Target: an elastic constant C11 of 278 GPa, with a tolerance of 9 GPa. Candidates: 15 crystals that contain lead. Each is calculated in turn with MACE-MPA-0 in MACE 0.3.16.

The table below lists the formation energy for each candidate, taken from earlier calculations.

| candidate | structure | formation energy (eV/atom) |
|---|---|---|
| SrSn2PbO6 | P4/mmm | -1.9243 |
| CsPbBr3 | cubic perovskite | -1.4579 |
| TiSnPb2O6 | P4/mmm | -1.9715 |
| Si3Pb3N8 | P-6 | 0.0274 |
| MgSnPbS3 | P3m1 | -0.7335 |
| Si3Pb | P-4m2 | 0.2903 |
| CoAuPb4 | I422 | 0.1499 |
| SiPb6O8 | F-43m | -1.6231 |
| HfAl2PbO6 | P4/mmm | -2.6248 |
| ZrHfPb2O6 | P4/mmm | -2.6211 |
| SrGe2PbO6 | Fm-3m | -1.8949 |
| TiNbPb2O6 | P4mm | -2.2689 |
| Pt6PbSb | P4/mmm | -0.1282 |
| ZnPbS2 | R-3m | -0.4571 |
| Hf4ZnPbC2 | P-6m2 | -0.6550 |

We choose candidates with one rule in mind: in earlier results for crystals that contain lead, those with a higher formation energy mostly had a lower elastic constant C11.

First up is ZnPbS2, which gives 75 GPa.

The result is below the target, which points to a crystal with a lower formation energy. For ZrHfPb2O6, with a formation energy of -2.6211 eV/atom, the value obtained is 268 GPa.

That's too low, so next is a crystal with a lower formation energy: HfAl2PbO6, at -2.6248 eV/atom. It gives 287 GPa.

That matches the target within the tolerance. This crystal is the one we were looking for.